Task: find which of 10 crystals that contain titanium has a Young's modulus of 351 GPa, within 10 GPa. The Young's modulus is calculated for one candidate at a time, with PET-MAD-S 1.6 in UPET. The candidates and their mean nearest-neighbour distance, as found in earlier calculations, are as follows.

```
candidate            mean nearest-neighbour distance (Å)
TiVMoSi6 (P2)                                      2.496
Ti3WO8 (P2/m)                                      1.936
Ti4PdPt3Sn4 (P-43m)                                2.668
Ti3Ru (Cmcm)                                       2.652
ScTiIr4 (F-43m)                                    2.726
TiNbRu2O8 (P2/m)                                   1.970
TiMo3N4 (P2/m)                                     2.159
TiTa2NbC4 (R3m)                                    2.209
ZrTiSn2 (Pmn2_1)                                   2.822
TiCu4Ru (F-43m)                                    2.497
```

For crystals that contain titanium, earlier results show a trend: those with a larger mean nearest-neighbour distance mostly have a lower Young's modulus. The search uses this. Start: TiCu4Ru, with a Young's modulus of 221 GPa. Below target. Next candidate: TiMo3N4, whose mean nearest-neighbour distance is smaller at 2.159 Å. Result: 416 GPa. Linear estimate from the last two results: mean nearest-neighbour distance near 2.272 Å. Closest remaining candidate: TiTa2NbC4, at 2.209 Å. Result: 386 GPa. Above target. Next candidate: TiVMoSi6, whose mean nearest-neighbour distance is larger at 2.496 Å. Result: 345 GPa. That matches the target of 351 GPa. This is the crystal sought.